This section locates the strain along [001] under uniaxial stress at which the calculated volume per atom of AlIn2SbAs2 (Imm2) equals 27.329 Å³, within 0.020 Å³. All runs use LDA in GPAW. Runs can be carried out only at -1.2, 0, +1.2 and +2.4 %, with no intermediate settings.

Starting from +1.2 %, the calculation gives 27.521 Å³.

0 % is chosen next because the value is too high and stretching a crystal usually gives it more volume. This run gives 27.418 Å³.

The last two results, joined by a straight line, meet the target at roughly −1.0 %. At −1.2 %, the nearest setting, the calculation yields 27.320 Å³.

The search is complete after three runs, since this value matches the target within the tolerance.

For reference, each run is listed below in order of execution.

\begin{tabular}{lr}
\hline
strain (\%) & volume per atom (Å³) \\
\hline
1.2 & 27.521 \\
0 & 27.418 \\
-1.2 & 27.320 \\
\hline
\end{tabular}